At which biaxial strain in the (100) plane does the Fermi velocity of MnCoNiPt (Pmm2) come to 2.234 ×10⁵ m/s, within 0.009 ×10⁵ m/s? Calculations with PBEsol in VASP 6.6.1 answer this. Runs are available only at the following settings: -0.5, 0, +0.5 and +1 %.

A first run at 0 % yields 2.296 ×10⁵ m/s.

Since the result lies above the target and one run says nothing about the trend, a second run is made at -0.5 %. It yields 2.237 ×10⁵ m/s. The result lies within the tolerance, and the search is finished.